Which biaxial strain in the (001) plane gives Nb2NiWMo4 (P4/mmm) a density of 10.525 g/cm³ within 0.008 g/cm³? Calculations with PBE in the unnamed code answer this. The accessible settings are limited to 0, +0.5, +1 and +1.5 %.

We start at 0 % and obtain 10.633 g/cm³. Because stretching a crystal usually lowers its density, a value that is too high points to +1 % as the next setting. That run gives 10.524 g/cm³.

This meets the target within the tolerance, which ends the search. Exactly 10.525 g/cm³ would lie at about +0.991 %, interpolated between the runs.